**Tuning the formation energy of ZrCl4 (P2/c) by share of Cl replaced by Br**

It is to be determined at which share of Cl replaced by Br the formation energy of ZrCl4 (P2/c) reaches −1.81 eV/atom, within 0.02 eV/atom. This is answered by calculations with PBE+D3(BJ) in GPAW 26.7.0. Calculations can be performed only at 0, 37.5, 50, 75 and 100 %.

At 37.5 %, a value of −1.84 eV/atom is obtained in the first run. This value is below the target. Since the direction of the required change cannot be inferred from a single run, a second run is made at 50 %, which gives −1.80 eV/atom.

The target is thereby met within the tolerance, so no further runs are made. If the results are interpolated, a value of exactly −1.81 eV/atom corresponds to a setting of about 46.9 %.